**Selection from crystals that contain indium on the basis of volume per atom**

The aim was to find which of 12 crystals that contain indium has a volume per atom of 25.988 Å³ to within 0.800 Å³. Candidates were calculated one after another with CP2K at the PBE level.

The table below summarizes the mean atomic mass of the candidates, which was known prior to the search.

| candidate | mean atomic mass (u) |
|---|---|
| ScZnInO4 (R3m) | 41 |
| InAgSi2O6 (I-42m) | 37 |
| GaInO3 (R3) | 47 |
| VInC2 (P6_3mc) | 47 |
| InBSeF4 (F-43m) | 40 |
| In3Ag3PbSb (Pm) | 125 |
| Al3InN4 (P4/mmm) | 31 |
| Zr2HfIn (Heusler) | 119 |
| AlGaInN3 (Cm) | 42 |
| Li2TaNb3In2N8 (C222) | 51 |
| Al3InSb4 (P-43m) | 85 |
| AlIn2SbAs2 (Imm2) | 88 |

The choice of the next candidate was based on earlier results for crystals that contain indium, according to which a higher mean atomic mass is mostly accompanied by a larger volume per atom.

The search was started with Zr2HfIn, giving 22.237 Å³. A crystal with a higher mean atomic mass was required, since the result was too low. For In3Ag3PbSb, with 125 u, the calculation yielded 25.628 Å³. This crystal is therefore the one that was sought, and the search was ended.